Target for this search: a minimum direct gap of 1.2 eV, within 0.1 eV, among 9 crystals of four elements. Candidates are calculated in turn with PBEsol in VASP 6.6.1.

From earlier calculations, volume per atom is already known for each candidate:

| candidate | volume per atom (Å³) |
|---|---|
| MgZn4Cd3O8 (Pm) | 13.391 |
| ZrHfTi2O8 (Cmm2) | 11.428 |
| ZrGe2SnO6 (P4/mmm) | 13.302 |
| LiH2BrO (Cmcm) | 12.227 |
| MgZn3SeS3 (Cm) | 20.829 |
| MgZnCd2Se4 (P222_1) | 26.118 |
| LaLuSc2O6 (P4/mmm) | 12.745 |
| CaCdSn2P4 (I-4) | 26.800 |
| Na2MgSiO4 (C222_1) | 12.940 |

For crystals of four elements, earlier results indicate that minimum direct gap mostly falls where volume per atom is larger. The search uses this to pick candidates.

For the first candidate, CaCdSn2P4, the minimum direct gap comes out at 0.8 eV. Too low. Next is MgZnCd2Se4, whose volume per atom of 26.118 Å³ is smaller, with a result of 1.1 eV. That matches 1.2 eV closely enough, so the search stops after two runs.